At what strain along [110] under uniaxial stress does the volume per atom of HfNi5 (F-43m) come to 12.41 Å³, to within 0.01 Å³? I looked for it with SevenNet-0, run in SevenNet. I can only run it at -3, -1.5, 0, +1.5 and +3 %.

Starting at 0 %, I got 12.35 Å³. The current value is too low. The relevant fact here is that stretching a crystal usually gives it more volume. Following it, the next setting is +3 %. That run gives 12.46 Å³.

A linear estimate through the last two runs points to about +1.6 %. +1.5 % is the nearest setting available, and it gives 12.41 Å³. That result meets the target within the tolerance. No further runs are needed.

This table gives each run in the order I made it.

| strain (%) | volume per atom (Å³) |
|---|---|
| 0 | 12.35 |
| 3 | 12.46 |
| 1.5 | 12.41 |